# Matching a chosen density within a set of crystals that contain palladium

We calculate the density of 9 crystals that contain palladium with LDA in VASP, one candidate at a time, until one comes within 0.2 g/cm³ of 9.0 g/cm³. Each candidate's mean atomic mass is available from the outset and is listed below.

\begin{tabular}{lr}
\hline
candidate & mean atomic mass (u) \\
\hline
Ni2PdSi3 (P4mm) & 51 \\
Sr2ZrPdO6 (Fm-3m) & 47 \\
FePd6Sb (P4/mmm) & 102 \\
Ni2PdPtO4 (C2/m) & 60 \\
PdTe2 (CdI2 type) & 121 \\
TiPd2Sn (Heusler) & 95 \\
PdPtSi2 (Pmc2\_1) & 89 \\
Fe2Pd4SiGe (P4/mmm) & 80 \\
AgPd (WC type) & 107 \\
\hline
\end{tabular}

For crystals that contain palladium, earlier calculations suggest that mean atomic mass and density tend to rise together. The choice of the next candidate follows this trend.

To begin, we calculate Ni2PdSi3 and obtain 7.1 g/cm³. We need to go up, so we try Fe2Pd4SiGe, whose mean atomic mass of 80 u is higher. The calculation gives 10.1 g/cm³. That is too high, so we move to a crystal with a lower mean atomic mass: Ni2PdPtO4, at 60 u. It gives 9.9 g/cm³. The search ends here without a match. Based on the results so far and the rule that guided the search, the wanted crystal should have a mean atomic mass between 51 u and 60 u, but none of the untried candidates falls in that range. The closest result came from Ni2PdPtO4, at 9.9 g/cm³.